## Adjustment of share of Br replaced by Cl to obtain a given formation energy in CrBr3 (single layer)

At which share of Br replaced by Cl does the formation energy of CrBr3 (single layer) come to −1.029 eV/atom, within a tolerance of 0.010 eV/atom? This is established through calculations with PBEsol using GPAW 26.7.0. The set of permitted settings comprises 0, 33.3, 50, 83.3 and 100 % and nothing beyond these.

The search begins at 100 %, where the result is −1.190 eV/atom. A result below the target at the outermost setting leaves only one direction open for the search. The calculation proceeds to 83.3 %, which gives −1.147 eV/atom. A linear estimate based on the last two results places the target near 37 %. The run is therefore made at 33.3 %, the closest available setting, and yields −1.023 eV/atom. The result is therefore close enough to the target of −1.029 eV/atom, and the search ends after three runs.

The complete set of runs is given in the table below, in chronological order.

```json
[
  {"share replaced (%)": 100, "formation energy (eV/atom)": -1.190},
  {"share replaced (%)": 83.3, "formation energy (eV/atom)": -1.147},
  {"share replaced (%)": 33.3, "formation energy (eV/atom)": -1.023}
]
```